Finding the strain along [100] under uniaxial stress that sets the uniaxial stress of Bi2SeO2 (I4/mmm)

The target is a uniaxial stress of -1.0 GPa for Bi2SeO2 (I4/mmm), with a tolerance of 0.2 GPa. The strain along [100] under uniaxial stress is varied, and each setting is calculated with PBEsol in the unnamed code. Only the values -1.5, -0.75, +0.75 and +1.5 % can be sampled in the calculations.

We start at +0.75 %. The result is 0.9 GPa.

The last value was too high. It is known that more stretching needs more tensile stress. This points to -1.5 % as the next setting. The run gave -1.8 GPa.

The last two runs, joined by a straight line, point to about -0.83 %. At -0.75 %, the nearest available setting, the result is -0.9 GPa.

This meets the target of -1.0 GPa within the tolerance. The search ends.